This part looks for a crystal among 10 crystals of space group Pm whose minimum direct gap is 1.534 eV, with a tolerance of 0.100 eV. Candidates are calculated one after the other with HSE06@PBE, using GPAW 26.7.0. A separate method, r2SCAN, was used to relax the crystal structures before these calculations were made. The following table gives the mean atomic mass of all candidates, which is known beforehand.

\begin{tabular}{lr}
\hline
candidate & mean atomic mass (u) \\
\hline
Al3Ga2InSb6 & 89 \\
Ca2Br3Cl & 59 \\
Zn5HgSe6 & 83 \\
K2GeSnCl6 & 48 \\
Al3Ga2InN6 & 35 \\
AlIn3N4 & 53 \\
Al3Ga2InP6 & 43 \\
Al3Ga2InAs6 & 65 \\
Al3Ga2In3N8 & 42 \\
MgZn3Cd4O8 & 50 \\
\hline
\end{tabular}

Earlier results for crystals of space group Pm show that those with a higher mean atomic mass mostly have a lower value of the minimum direct gap. This was used to guide the choice of candidates.

For the first candidate, Ca2Br3Cl, the calculated minimum direct gap is 5.954 eV. Since the result is above the target, a crystal with a higher mean atomic mass is chosen next. This is Al3Ga2InSb6, whose mean atomic mass is 89 u, and it gives 1.116 eV. The last two results give a straight line. The target lies at a mean atomic mass of about 86 u. Of the candidates left, Zn5HgSe6 is closest (83 u). It gives 1.600 eV. The result is within the tolerance, which means this crystal is the answer, found after three runs.